**Search among films with (111) faces for a given ionisation energy**

Aim: find which of 16 films with (111) faces has an ionisation energy of 4.504 eV, within 0.200 eV. The ionisation energy is calculated with r2SCAN in GPAW 26.7.0, one candidate at a time. Table: band gap for each candidate, from earlier calculations.

| candidate | crystal structure | film | band gap (eV) |
|---|---|---|---|
| Cs2SnI6(111) | Fm-3m | 20.0 Å | 0.6 |
| Ba2Si(111) | antifluorite | 4.6 Å | 0.4 |
| Sn(111) | diamond | 15.1 Å, H-capped | 0.2 |
| Rb2PdCl6(111) | Fm-3m | 5.7 Å | 1.8 |
| CdF2(111) | fluorite | 15.6 Å | 3.9 |
| Rb2TeCl6(111) | Fm-3m | 6.1 Å | 2.9 |
| Na2S(111) | antifluorite | 7.5 Å | 2.9 |
| Cs2TeI6(111) | Fm-3m | 13.4 Å | 1.8 |
| K2S(111) | antifluorite | 4.3 Å | 2.4 |
| Si(111) | diamond | 12.6 Å, H-capped | 1.2 |
| Ag2O(111) | Pn-3m | 5.6 Å | 0.8 |
| CaCl2(111) | fluorite | 7.6 Å | 5.9 |
| Cs2TeCl6(111) | Fm-3m | 18.1 Å | 2.9 |
| Rb2PtI6(111) | Fm-3m | 12.9 Å | 0.9 |
| Ca3Cl2F4(111) | – | 9 Å, Cl at the surface | 6.1 |
| Rb2SnBr6(111) | Fm-3m | 18.4 Å | 1.8 |

Guide for the search: in earlier results for films with (111) faces, the ionisation energy is mostly higher where the band gap is larger. Run 1 is for Rb2PdCl6(111). It gives 7.058 eV. Above the target. Next candidate: Sn(111), with a smaller band gap of 0.2 eV. Result: 4.634 eV. Sn(111) gives 4.634 eV. This meets the target of 4.504 eV, after two runs.